Which of these 9 crystals of the CsCl type has a shear modulus of 29 GPa, within 3 GPa? I calculated the shear modulus with optB88-vdW in SIESTA, one candidate at a time.

I collected the mean nearest-neighbour distance of the candidates from earlier calculations in this table:

| candidate | mean nearest-neighbour distance (Å) |
|---|---|
| LiMg | 2.97 |
| TiRu | 2.67 |
| LaCd | 3.38 |
| FeCo | 2.46 |
| LaAg | 3.29 |
| AlRu | 2.62 |
| AlCo | 2.48 |
| MgAg | 2.88 |
| LaIn | 3.43 |

Earlier results for crystals of the CsCl type show that those with a larger mean nearest-neighbour distance mostly have a lower shear modulus. I used this to guide the choice. I began with AlCo and got 104 GPa. Above the target, so I went to a larger mean nearest-neighbour distance. LaAg (3.29 Å) gives 18 GPa. Too low. I moved to LiMg, whose mean nearest-neighbour distance is smaller at 2.97 Å, and got 20 GPa. Below the target, so I went to a smaller mean nearest-neighbour distance. MgAg (2.88 Å) gives 31 GPa. That is close enough to 29 GPa, so the search ends with this crystal.